To establish the biaxial strain in the (001) plane at which the volume per atom of Cd2TeSe (Cm) equaled 31.877 Å³ to within 0.070 Å³, a series of PBEsol calculations was run in VASP. Only the settings -2, -1, 0, +1 and +2 % were available for the calculations.

The starting point was 0 %, with a result of 31.124 Å³. Because stretching a crystal usually gives it more volume and the last result was too low, the search proceeded to +2 %. This run gave 31.837 Å³. The result was accordingly accepted as matching the target of 31.877 Å³, and the search was stopped.